Which pressure gives ZnCu (CsCl type) an electron mean free path at 300 K of 18.4 nm, within 0.2 nm? Calculations with r2SCAN in the unnamed code settle this. The workflow accepts only 0, 4, 8 and 12 GPa as settings, so the answer has to come from this list.

Our first run uses 8 GPa and returns 21.8 nm. The value is too high. With only one run we cannot tell the direction, so a second run at 4 GPa follows and gives 20.2 nm.

A straight line through the last two points meets the target at roughly -0.5 GPa. At 0 GPa, the nearest setting, we get 18.5 nm. That is close enough to the target of 18.4 nm, and the search ends.